Calculations with LDA in SIESTA 5.4.2 are performed on one candidate at a time to find which of 12 crystals of space group P6_3/mmc has a Young's modulus of 122.40 GPa, within 10.00 GPa.

For each candidate, the mean nearest-neighbour distance obtained in earlier calculations is given in the table below.

| candidate | mean nearest-neighbour distance (Å) |
|---|---|
| LiTaO2 | 2.09 |
| Na3As | 2.89 |
| HfSe2 | 2.66 |
| GaS | 2.33 |
| Na3P | 2.83 |
| RuSe2 | 2.49 |
| WMoN2 | 2.15 |
| GaCuO2 | 1.86 |
| WSe2 | 2.53 |
| Ge | 2.45 |
| CdSe | 2.64 |
| NaAuSe | 2.76 |

Earlier results for crystals of space group P6_3/mmc show that those with a larger mean nearest-neighbour distance mostly have a lower Young's modulus. This trend was used to guide the choice of candidates. For Na3P, the first crystal calculated, the Young's modulus comes out as 44.39 GPa. The value is too low, and HfSe2, having a smaller mean nearest-neighbour distance of 2.66 Å, is therefore examined. It gives 47.19 GPa. The result lies below the target. Accordingly, WSe2, whose mean nearest-neighbour distance of 2.53 Å is smaller, is calculated next and gives 116.05 GPa. This crystal is therefore the one that was sought, and the search was concluded after three runs.